## The formation energy of crystals that contain tantalum and the search for a given value

Which of 10 crystals that contain tantalum has a formation energy of -2.35 eV/atom, within 0.09 eV/atom? To find out, I calculated the formation energy of the candidates one at a time with PBE in CP2K.

As a starting point, here are the mean nearest-neighbour distances of the candidates from earlier calculations.

```
candidate	structure	mean nearest-neighbour distance (Å)
TaSnS2	P6_3/mmc	2.5816
HfTi2Ta2N5	R3m	2.1755
Ca2TaBiO6	P2_1/c	2.1200
YTaGe2O8	I-4m2	1.8417
TaNbSb2	Cm	2.8131
K2TaNbO6	C2	2.1067
TaNb3V2C6	C2/m	2.1557
TaC	P6_3mc	2.0817
Ti2TaVSi4Ge4	C222	2.5722
LaScTaNbO8	I-4	1.9606
```

Among crystals that contain tantalum, a larger mean nearest-neighbour distance has mostly gone together with a higher formation energy in earlier results, and this guided the search.

I began with TaSnS2, whose formation energy came out as -0.90 eV/atom. Since this exceeds the target, I turned to a crystal with a smaller mean nearest-neighbour distance, namely TaNb3V2C6 (2.1557 Å), and obtained -0.55 eV/atom. Against the rule of thumb, TaNb3V2C6 took the value away from the target, which shows that the mean nearest-neighbour distance is not all that counts. The search continued from there. To bring the value down, the next crystal needed a smaller mean nearest-neighbour distance. I took YTaGe2O8, with 1.8417 Å, and the result was -2.32 eV/atom. The target is met by YTaGe2O8, at -2.32 eV/atom, after three runs in all.